We want to find the pressure that brings the minimum direct gap of Li5BrCl4 (Immm) to 6.195 eV, give or take 0.060 eV, using revPBE in GPAW. Before these calculations, all structures had been relaxed with PBEsol. Runs can be done at 0, 2.5, 5, 7.5 and 10 GPa, but not at any setting in between or beyond.

We start at 7.5 GPa and get 6.765 eV. Since the result is too high and the direction is not yet known, we make a second run at 10 GPa. The result is 7.019 eV.

From a straight line through the two latest results, the target should be reached at about 1.9 GPa. Running at 2.5 GPa, the nearest option, gives 6.175 eV. That falls close enough to 6.195 eV, and the search is done.